The aim was to find the biaxial strain in the (0001) plane at which VSn3SeS7 (P3m1) has a maximum atomic spin moment of 1.37 μB, to within 0.01 μB, using r2SCAN calculations in GPAW 26.7.0. Before the calculations, the structures were relaxed with a different method, rev-vdW-DF2. The available runs are restricted to -2, -1, 0, +1 and +2 %, and intermediate settings were not computed.

The first run, at 0 %, gives 1.42 μB.
Since the value is too high and one run cannot tell which way to go, we checked -2 % as well and found 1.32 μB.
By a linear estimate from the last two results the target lies near -1.0 %, so the next run was at -1 %, the closest available, giving 1.37 μB.
That is close enough to the target, 1.37 μB, and the search stops here after three runs.